Screening crystals of 5 elements by band gap

Among 13 crystals of 5 elements, we search for one whose band gap is 1.1 eV within 0.1 eV. The candidates are calculated one by one with PBEsol, using VASP 6.6.1. For every candidate we already know the mean atomic mass, as listed below.

| candidate | structure | mean atomic mass (u) |
|---|---|---|
| NaSrLiGeS4 | I-4 | 40 |
| GaCuHg2Se3S | Cm | 100 |
| Na4ZnCdFe2As4 | I-42m | 57 |
| NaLaTaAlO6 | F-43m | 47 |
| LiTaNbHO6 | R3 | 38 |
| Sr2Ti2P2OF2 | I4/mmm | 43 |
| Ag5PS4ICl | Pm | 72 |
| CaZrTiPbO6 | Pm | 48 |
| NiPdIr2SiGe3 | Pm | 99 |
| MgZnSiGeO6 | R3 | 29 |
| AlGaIn4As2P4 | C222 | 69 |
| ZnAg2HgAs2S6 | P1 | 69 |
| Al2Ga2GeSb2Te | C2 | 80 |

In crystals of 5 elements, as earlier results show, the band gap mostly decreases as the mean atomic mass becomes higher. This served as our guide in the search. The search begins with GaCuHg2Se3S. Its band gap is 0.0 eV. Since the value is too low, the next choice is Al2Ga2GeSb2Te, with a lower mean atomic mass of 80 u. Its result is 0.6 eV. Too low, so we move to a lower mean atomic mass. The candidate Ag5PS4ICl has 72 u and gives 1.1 eV. That is within tolerance: Ag5PS4ICl gives 1.1 eV, against a target of 1.1 eV.